A value of the pressure is sought for which SiO2 (P3_121) has a band gap of 6.064 eV, within 0.040 eV. The band gap is calculated with LDA using ABINIT. All crystal structures had first been relaxed with PBEsol before the values were calculated. Runs are limited to the following settings: 0, 2, 4 and 8 GPa.

The first run, at 0 GPa, gives 5.622 eV. At the outermost setting used in the first run, the value came out too low, which leaves only the settings on one side. Of these, 4 GPa is taken next and gives 5.926 eV. The result moved toward the target without reaching it. Continuing to 8 GPa gives 6.148 eV. The search ends without a suitable setting. The neighbouring settings 4 GPa and 8 GPa give results on either side of the target, 6.064 eV, and both lie outside the tolerance. The nearest result, 6.148 eV, belongs to 8 GPa. Linear interpolation places the target at about 6.5 GPa.